Worked example: which of the crystals of space group P2/c has the wanted lattice parameter c

Problem: which of 13 crystals of space group P2/c has a lattice parameter c of 7.085 Å, within 0.080 Å? We calculate the lattice parameter c one candidate at a time, with PET-MAD-S 1.6+D3(BJ) in UPET.

For all candidates, the mean atomic mass is known in advance. The values are as follows.

| candidate | mean atomic mass (u) |
|---|---|
| ZrCl4 | 47 |
| TiBr4 | 73 |
| TiCl4 | 38 |
| ZrBr4 | 82 |
| ZrI4 | 120 |
| HfI4 | 137 |
| SnCl4 | 52 |
| ScTaO4 | 48 |
| ZrPtSe4 | 100 |
| YTaO4 | 56 |
| InAgW2O8 | 60 |
| AlAgW2O8 | 53 |
| HfCl4 | 64 |

Earlier results give us a guide for crystals of space group P2/c. The mean atomic mass and the lattice parameter c mostly rise together in them. So a higher mean atomic mass points to a larger lattice parameter c.

The first candidate is InAgW2O8. Its lattice parameter c comes out as 5.033 Å. The result falls short of the target. The next candidate should have a higher mean atomic mass. We take HfI4, whose mean atomic mass is 137 u, and obtain 7.054 Å. That is close enough to 7.085 Å. This crystal is our answer.